Matching a chosen ionisation energy within a set of films that contain silicon

Goal of this workflow: among 11 films that contain silicon, find one whose ionisation energy is within 0.100 eV of 7.765 eV. The candidates are calculated one at a time in VASP at the PBEsol level. The geometries going into these calculations come from a prior relaxation with PBE. Each candidate's band gap is known from previous calculations and is listed below.

```
candidate,crystal structure,film,band gap (eV)
Ga2SiTe(11-20),P3m1,8.3 Å,0.87
MgSiP2(010),Pna2_1,4.0 Å,1.66
SiGeSn2(11-20),P3m1,"6.4 Å, H-capped",1.50
ZnSiAsP(11-20),R3m,3.9 Å,0.48
SnSiO4(110),I4_1/amd,11.6 Å,1.70
SiGe(11-20),wurtzite,"5.9 Å, H-capped",2.09
Lu2Si3N4O3(100),P-42_1m,7.6 Å,1.24
HfTi2Si3C6(010),Cm,14.5 Å,0.49
SiGe3Sn2(010),Cm,"4.3 Å, H-capped",1.65
TiSiO4(100),Cmmm,6.3 Å,3.03
SiGeO4(010),P2_12_12,4.7 Å,3.50
```

For films that contain silicon, earlier calculations suggest that band gap and ionisation energy tend to rise together. The choice of the next candidate follows this trend.

The first candidate is SiGe3Sn2(010), and its ionisation energy comes out at 4.954 eV. That is too low, so we move to a crystal with a larger band gap: SiGeO4(010), at 3.50 eV. It gives 7.774 eV. This is the crystal we were looking for, and the search ends here.